For ScGeSbTe2Se2 (I-4m2), the uniaxial stress depends on the strain along [001] under uniaxial stress. The aim is to find the setting that gives 2.4 GPa within a tolerance of 0.3 GPa, and PBE calculations in Quantum ESPRESSO are used for this. Calculations can be carried out at the following settings only: -2.4, -1.2, +1.2 and +2.4 %.

First, the calculation is carried out at −1.2 %. The result is −1.4 GPa.
The next setting is fixed by the observation that more stretching needs more tensile stress. As the present value is too low, the run is made at +1.2 %. It gives 1.3 GPa.
If the last two points are joined by a straight line, the target is met at roughly +2.2 %. At +2.4 %, the nearest setting that can be used, the result is 2.3 GPa.
This value is accepted, as it lies within the tolerance of the target.